# Screening crystals that contain boron by elastic constant C11

Which of these 13 crystals that contain boron has an elastic constant C11 of 447.76 GPa, within 10.00 GPa? We find out by running PET-MAD-S 1.6 in UPET on one candidate at a time.

We know the formation energy of every candidate from earlier calculations. The table shows them.

```
candidate,structure,formation energy (eV/atom)
Al2InBSb4,P3m1,0.068
Mg3BN3,P4/mmm,-1.021
B5P2N3,R3m,-0.517
Na2TlBC2,P-6m2,1.068
AlB2PN2,I-4m2,-0.709
B4PN3,P-43m,-0.606
AlBSbN,R3m,0.063
Al2GaB2P5,R3m,-0.328
AlB2AsP2,P3m1,-0.253
SiPbB12,P4/mmm,0.297
Ga2InB3N6,P3m1,-0.349
Ga6BSb7,R3m,-0.088
Hf4BC3,Pm-3m,-0.944
```

For crystals that contain boron, earlier results tell us something useful: when the formation energy is higher, the elastic constant C11 is mostly lower. So we let the formation energy steer the search.

We start with Ga6BSb7, and its elastic constant C11 comes out at 100.05 GPa. Too low. We move to a lower formation energy and take Hf4BC3, whose formation energy is -0.944 eV/atom. It gives 441.92 GPa. This crystal meets 447.76 GPa, and we need to look no further.